The search varies the strain along [010] under uniaxial stress until the uniaxial stress of FeNi (C2/m) matches 2.9 GPa within 0.7 GPa, using PBE in the unnamed code. Only the settings -3, -1.5, +1.5 and +3 % are available for this search.

Starting at -3 %, the calculation gives -8.7 GPa. The current value is too low. It is known that more stretching needs more tensile stress. This points the search to +1.5 %, and the run there gives 3.4 GPa. This result is close enough to 2.9 GPa, and the search ends after two runs.